This search asks which pressure gives Si3Ge2SnC2 (Cm) a density of 4.969 g/cm³, within 0.010 g/cm³. The calculations are done with PET-OMat-S in UPET 0.3.1. Runs can be done at 0, 1.5, 3 and 6 GPa, but not at any setting in between or beyond.

Our starting point is 0 GPa, which gives 4.693 g/cm³. Physics helps here: pressure raises the density. As the current value is too low, we move to 3 GPa. The result is 4.843 g/cm³. Drawing a straight line through the last two points puts the target near 5.5 GPa, so we run at 6 GPa, the closest setting available, and get 4.975 g/cm³. That is close enough to the target of 4.969 g/cm³, so the search ends after three runs.